**Finding the pressure that sets the density of CsKICl (P4/mmm)**

For CsKICl (P4/mmm), the pressure is changed until the density is 3.287 g/cm³, within 0.020 g/cm³. All runs are done with PBEsol in VASP 6.6.1. Only the values 0, 0.5, 1 and 2 GPa can be sampled in the calculations.

We start at 2 GPa. The result is 3.458 g/cm³. The value so far is too high. We know that pressure raises the density. The next run therefore used 0.5 GPa. It gave 3.181 g/cm³.

A straight line through the last two runs reaches the target at about 1.07 GPa. The nearest available setting is 1 GPa, which gives 3.284 g/cm³. This is within the tolerance of the target. The search ends here.